## Tuning the volume per atom of LiInCd2Se4 (I-42m) by biaxial strain in the (001) plane

To find the biaxial strain in the (001) plane at which LiInCd2Se4 (I-42m) has a volume per atom of 27.3 Å³ within 0.1 Å³, runs at several settings are calculated with r2SCAN in VASP. Calculations are available only at -3, -1.5, 0, +1.5 and +3 %.

The calculation at +3 %, the first in the series, gives 28.1 Å³.
So far the value is too high. It is known that stretching a crystal usually gives it more volume, and this points to 0 % as the next setting. The calculation there gives 27.6 Å³.
By a linear estimate from the last two runs, the target lies at about -1.8 %. The closest setting that can be used is -1.5 %, and it gives 27.3 Å³.
The result is within the tolerance, and with that the search is complete after three runs.